At which share of La replaced by Y does the mean nearest-neighbour distance of LaAlO3 (cubic perovskite) reach 2.032 Å, within 0.003 Å? This is determined here through PBEsol calculations in Quantum ESPRESSO 7.5. Results can be obtained at 0, 25, 50, 75 and 100 %. Intermediate or additional settings are not available.

At 50 %, the initial calculation yields 2.015 Å. Since the value is too low and the direction is not yet known, 0 % is tried next. The result is 2.044 Å. On a linear estimate from the last two runs, about 21 % is required. The run at 25 %, closest to this, gives 2.030 Å. The value is sufficiently close to the target of 2.032 Å, and the search is complete after three runs.

All runs are summarised in the following table in chronological order.

```
share replaced (%)  mean nearest-neighbour distance (Å)
50                                                2.015
0                                                 2.044
25                                                2.030
```